Locating a target lattice parameter c for Pd2Ge (P-62m) by varying the share of Ge replaced by Si

Calculations with UPET, using PET-OMat-S, are employed to determine the share of Ge replaced by Si at which the lattice parameter c of Pd2Ge (P-62m) equals 3.5273 Å to within 0.0020 Å. Calculations are, however, available only at 0, 33.3, 66.7 and 100 %, so the answer must be drawn from these settings alone.

Starting at 0 %, one obtains 3.4599 Å. 33.3 % is taken next, because the first run, made at the outermost setting, returned a value that was too low and so left only one direction open. The value at 33.3 % is 3.5161 Å. Since the previous step fell short, the setting is advanced to 100 %, where the result is 3.5336 Å. A linear estimate from the last two points places the target near 76 %, so the next run is at 66.7 %, the closest setting available. It gives 3.5284 Å. This falls within the tolerance, and the search concludes after four runs.

All the runs discussed in this section are collected below, in order of execution.

```
share replaced (%)	c (Å)
0	3.4599
33.3	3.5161
100	3.5336
66.7	3.5284
```